### Finding the biaxial strain in the (0001) plane that gives PtIrO4 (P-3m1) a target volume per atom

Using VASP at the r2SCAN+rVV10 level, we searched for the biaxial strain in the (0001) plane giving PtIrO4 (P-3m1) a volume per atom of 11.40 Å³, within 0.01 Å³. Calculations can only be run at the following settings: -1.6, -0.8, 0, +0.8 and +1.6 %.

At 0 % the result is 11.47 Å³.

Stretching a crystal usually gives it more volume, as is well established. With the value too high, the search moves to −0.8 % and obtains 11.40 Å³. That meets the tolerance, and the search finishes after two runs.